### How I found the strain along [1-100] under uniaxial stress for a chosen minimum direct gap in La2SO2 (P-3m1)

At what strain along [1-100] under uniaxial stress does La2SO2 (P-3m1) reach a minimum direct gap of 3.126 eV, within 0.007 eV? I worked it out with PBEsol calculations in VASP. Keep in mind that I can only compute at -3, -2, -1 and 0 %.

I started at −2 % and got 3.082 eV.

That is too low, and one run doesn't tell me which way to go, so I made a second run at 0 %. It gives 3.170 eV.

Fitting a straight line to the last two points puts the target near −1.0 %, so I ran the closest available setting, −1 %, and got 3.128 eV.

This is close enough to 3.126 eV, so no further runs were needed.